# Picking a crystal from crystals that contain nitrogen by its band gap

Target: a band gap of 3.4 eV, with a tolerance of 0.2 eV. Candidates: 13 crystals that contain nitrogen. Each is calculated in turn with vdW-DF3-opt1 in Quantum ESPRESSO 7.5.

Earlier calculations give the following values of mean nearest-neighbour distance for the candidates:

| candidate | structure | mean nearest-neighbour distance (Å) |
|---|---|---|
| InN | wurtzite | 2.160 |
| Al2PN | P3m1 | 2.034 |
| MgZrN2 | P3m1 | 2.082 |
| Mg2SbN3 | Cmc2_1 | 2.018 |
| BN | Fmm2 | 1.449 |
| ZnAlNO | Pmc2_1 | 1.870 |
| GaN | NiAs type | 2.136 |
| HfN | rock salt | 2.252 |
| GaN | P4_2/mnm | 1.921 |
| AlGa3Bi3N | Pmm2 | 2.490 |
| AlN | rock salt | 2.028 |
| GaN | wurtzite | 1.951 |
| BN | P6_3/mmc | 1.449 |

Among crystals that contain nitrogen, a larger mean nearest-neighbour distance has mostly gone with a smaller band gap in earlier results, and this guides which candidate we try.

First up is ZnAlNO, which gives 1.9 eV. Because the result is too low, BN (Fmm2) is calculated next. Its mean nearest-neighbour distance of 1.449 Å is smaller, and it yields 3.4 eV. This is the crystal we were looking for, so the search ends here.